Using PET-OMat-S+D3(BJ) in UPET, we look through 10 crystals of three elements one by one for a mean nearest-neighbour distance of 2.60 Å, within 0.04 Å.

The table below gives the mean atomic mass of each candidate, which is already known.

| candidate | mean atomic mass (u) |
|---|---|
| Ga4SbAs3 (P6_3mc) | 78 |
| Zn4TeSe3 (P-43m) | 78 |
| BiSb3Te6 (R3m) | 134 |
| TaReS4 (Pm) | 83 |
| RbKCl2 (R-3m) | 49 |
| Zr3Si3N8 (R-3m) | 34 |
| Li3CuO3 (P4_2/mnm) | 19 |
| Bi5SbTe9 (Cm) | 154 |
| HfSiC2 (R3m) | 58 |
| Ru2Bi2O7 (Fd-3m) | 67 |

For crystals of three elements, previous results suggest that the mean nearest-neighbour distance is usually larger when the mean atomic mass is higher. This steers the search.

We start with Zr3Si3N8, which gives 1.98 Å. The result is too low. Choosing a higher mean atomic mass, we take TaReS4, whose mean atomic mass is 83 u, and get 2.41 Å. Since the value is too low, a crystal with a higher mean atomic mass comes next. That is BiSb3Te6, at 134 u, and it yields 3.05 Å. The results gathered so far, together with the search rule, narrow the mean atomic mass of the wanted crystal to between 83 u and 134 u. As there are no untried candidates in that range, the search ends here. The closest we got was TaReS4's value of 2.41 Å.